## The minimum direct gap of crystals that contain caesium: finding a match to a target

The target is a minimum direct gap of 4.698 eV, within 0.100 eV, among 10 crystals that contain caesium. Each candidate is calculated separately with PBE0@PBE in GPAW 26.7.0. These calculations use structures previously relaxed with PBEsol.

The table lists the known mean atomic mass of every candidate.

| candidate | mean atomic mass (u) |
|---|---|
| Cs2SnPbI6 (P4/m) | 135.31 |
| CsRbMg2F6 (P4/mmm) | 38.10 |
| CsPbI3 (cubic perovskite) | 144.16 |
| CsPbBr3 (Pnma) | 115.96 |
| CsNaI2O8 (R-3m) | 44.81 |
| Cs2PtCl6 (Fm-3m) | 74.84 |
| Cs3I2Br (Cmmm) | 122.07 |
| CsO (P6_3/mmc) | 74.45 |
| Cs2SnPbCl6 (P4/m) | 80.44 |
| CsI3 (Pnma) | 128.40 |

Among crystals that contain caesium, a higher mean atomic mass mostly goes with lower values of minimum direct gap, according to earlier results. The search uses this.

1. The first candidate is Cs2SnPbI6, with a minimum direct gap of 1.931 eV.
2. The value is too low, so Cs2SnPbCl6 is tried next for its lower mean atomic mass of 80.44 u. It gives 2.767 eV.
3. Too low. Moving to a lower mean atomic mass, the next candidate is CsNaI2O8 (44.81 u), which yields 5.248 eV.
4. The value is too high, so CsO is tried next for its higher mean atomic mass of 74.45 u. It gives 4.723 eV.

That meets the target of 4.698 eV, and the search stops after four runs.